This search looks for the pressure at which the lattice parameter a of SnPBr (P3m1) comes to 3.8531 Å, within 0.0030 Å. Each run uses r2SCAN+rVV10 in VASP. Only the values 0, 0.5, 1 and 2 GPa can be sampled in the calculations.

We start at 0 GPa. The result is 3.8782 Å.
The last value was too high. It is known that pressure usually shortens the lattice parameters. This points to 0.5 GPa as the next setting. The run gave 3.8689 Å.
A straight line through the last two runs reaches the target at about 1.35 GPa. The nearest available setting is 1 GPa, which gives 3.8601 Å.
The direction was right, but the step was too small. A run further on, at 2 GPa, gives 3.8430 Å.
None of the available settings fits. The target of 3.8531 Å lies between the results of the neighbouring settings 1 GPa and 2 GPa. Neither is close enough. The best is 1 GPa, which gives 3.8601 Å. By a straight line, the target would be reached at about 1.41 GPa.